## Tuning the density of states near the Fermi level of TiS (NiAs type) by strain along [0001] under uniaxial stress

We want to find the strain along [0001] under uniaxial stress at which TiS (NiAs type) has a density of states near the Fermi level of 0.556 states/eV per atom, to within 0.005 states/eV per atom. The calculations are done with PBEsol in GPAW. In this protocol, the allowed settings are fixed to -1.6, -0.8, 0, +0.8 and +1.6 %. Intermediate settings cannot be run.

We begin with −0.8 %, which yields 0.582 states/eV per atom. Too high. To learn the direction, we make a second run at +0.8 %, which yields 0.530 states/eV per atom.

Drawing a straight line through the last two results, we expect the target near 0.00 %. The closest setting we can use is 0 %. It gives 0.555 states/eV per atom. The target is reached within the tolerance after three runs, and the search is complete.